The task is to find which of 9 crystals of four elements has a formation energy of -0.557 eV/atom, within 0.100 eV/atom. The formation energy is calculated for one candidate at a time, with PBE in the unnamed plane-wave code.

The mean atomic mass needs no calculation here. The known values are listed below.

\begin{tabular}{lr}
\hline
candidate & mean atomic mass (u) \\
\hline
YScAlN3 (P3m1) & 33.8 \\
Ba2SiN2Cl2 (C2/m) & 57.4 \\
Si4Ge4SnC (Imm2) & 53.4 \\
KTi2TaO6 (P4mm) & 41.2 \\
InNiCuAg (P4/mmm) & 86.2 \\
CdRuSbP (R3m) & 91.6 \\
MgPb4Te2Se3 (R3m) & 134.5 \\
YCd4SbS4 (P4/mmm) & 78.9 \\
La2TiCoO6 (Fm-3m) & 48.1 \\
\hline
\end{tabular}

Earlier results cover crystals of four elements. In them, a higher formation energy usually accompanies a higher mean atomic mass. That trend guides which candidate comes next.

KTi2TaO6 is calculated first. Its formation energy is -2.563 eV/atom. This lies below the target. The search moves to a higher mean atomic mass. The candidate is InNiCuAg (86.2 u), and it gives 0.039 eV/atom. Drawn straight through the last two results, the line meets the target near 75.9 u in mean atomic mass. YCd4SbS4 comes nearest of the rest, at 78.9 u. The value is -0.641 eV/atom. It matches the target of -0.557 eV/atom. The search stops after three runs.